We want the share of Ga replaced by Al at which GaN (P4_2/mnm) has a formation energy of -0.54 eV/atom, to within 0.04 eV/atom, and we find it with PBEsol calculations in the unnamed code. Only 0, 25, 50, 75 and 100 % are available as settings for the runs.

We start at 75 % and get -1.20 eV/atom. That lies below the target. To see which way to go, a second run is made at 50 %, and it gives -0.98 eV/atom.

The value is heading toward the target but falls short, so we push on to 25 %, which gives -0.75 eV/atom. The last two runs, joined by a straight line, reach the target at roughly 2 %. So the next run is at 0 %, the nearest setting available, giving -0.53 eV/atom. That is within the tolerance, so the search ends here after four runs.